**Finding a crystal with a given maximum zone-centre phonon frequency without LO shift among crystals of space group R-3m**

Among 15 crystals of space group R-3m, the one with a maximum zone-centre phonon frequency without LO shift of 125.73 cm⁻¹ is to be found, to within 20.00 cm⁻¹. The candidates are calculated one at a time in SIESTA 5.4.2 with AM05. The mean nearest-neighbour distance of each candidate is known from earlier calculations and is listed in the following table.

```
candidate  mean nearest-neighbour distance (Å)
CdGeN2                                    1.88
Pb2TeSe                                   3.13
Ge2SeS                                    2.73
MgSn2Bi2                                  3.07
AgAu3O2                                   2.08
Cd2NF                                     2.38
SrLa                                      3.85
YAlN2                                     2.21
K6SeC                                     3.05
Cu3AgO2                                   1.90
Ba2CuClO2                                 2.31
SrHfN2                                    2.34
Zr2BC                                     2.36
MgSn2As2                                  2.79
ScInN2                                    2.27
```

For crystals of space group R-3m, the mean nearest-neighbour distance and the maximum zone-centre phonon frequency without LO shift have mostly moved in opposite directions in earlier results: a larger mean nearest-neighbour distance went with a lower maximum zone-centre phonon frequency without LO shift. The next candidate is chosen on this basis.

A value of 207.83 cm⁻¹ is obtained for MgSn2As2, the first candidate. The result lies above the target. For this reason K6SeC is taken next, as its mean nearest-neighbour distance is larger (3.05 Å). A value of 287.47 cm⁻¹ is obtained. The result for K6SeC has moved away from the target, against the rule of thumb. So mean nearest-neighbour distance is not all that counts, and the search is continued. A larger mean nearest-neighbour distance should bring the value down, so Pb2TeSe is chosen, with 3.13 Å. Its result is 125.96 cm⁻¹. This crystal is therefore the one that was looked for, and the search is complete.